Which of 12 crystals of space group P3 has a density of 5.41 g/cm³, within 0.30 g/cm³? We calculate the density for one candidate at a time with PBE in CP2K. The following table gives the known mean atomic mass for each candidate.

| candidate | mean atomic mass (u) |
|---|---|
| HfSiGe2O8 | 40.0 |
| LaYBr3Cl3 | 71.7 |
| HfSi2GeO8 | 36.3 |
| WSi2GeO8 | 36.7 |
| Cd6Te4SeS | 108.0 |
| ZrHf2W3N6 | 90.3 |
| ZrSiGe2O8 | 32.7 |
| WSiGe2O8 | 40.4 |
| ZrSi2GeO8 | 29.0 |
| Pd6SiGe2 | 90.2 |
| Si3GeO8 | 23.7 |
| Li2MgPbAsPO8 | 34.2 |

Earlier results for crystals of space group P3 suggest a rule. Those with a higher mean atomic mass mostly show a higher density, and this steers the choice. We start with ZrSiGe2O8 and obtain a density of 2.76 g/cm³. The result falls short of the target. We pick a crystal with a higher mean atomic mass, LaYBr3Cl3 at 71.7 u, and obtain 4.15 g/cm³. The last two results, joined by a straight line, point to a mean atomic mass near 107.1 u. Running Cd6Te4SeS, whose mean atomic mass of 108.0 u is the nearest among those left, gives 5.31 g/cm³. The search ends with this crystal, which meets the target after three runs.